# Selecting from crystals of the CsCl type by band gap

Aim of this series: pick out, from 10 crystals of the CsCl type, a crystal with a band gap of 1.5 eV within 0.2 eV, calculating one candidate at a time with LDA in VASP. For each candidate the volume per atom had been calculated before. The table gives these values.

| candidate | volume per atom (Å³) |
|---|---|
| CsBr | 35.71 |
| BeCo | 8.18 |
| TiAl | 15.27 |
| CsI | 42.85 |
| TlCl | 25.25 |
| TiNi | 12.69 |
| AlNi | 11.38 |
| SrCd | 29.59 |
| RbCl | 27.20 |
| CsCl | 31.44 |

Among crystals of the CsCl type, a larger volume per atom had mostly gone with a larger band gap in earlier results. The search was steered by this.

Run 1 was on CsBr. The band gap came to 4.5 eV. The last result was above the target. Next was TlCl, chosen for its smaller volume per atom of 25.25 Å³, and it gave 1.5 eV. With 1.5 eV, TlCl was close enough to 1.5 eV. The search ended after two runs.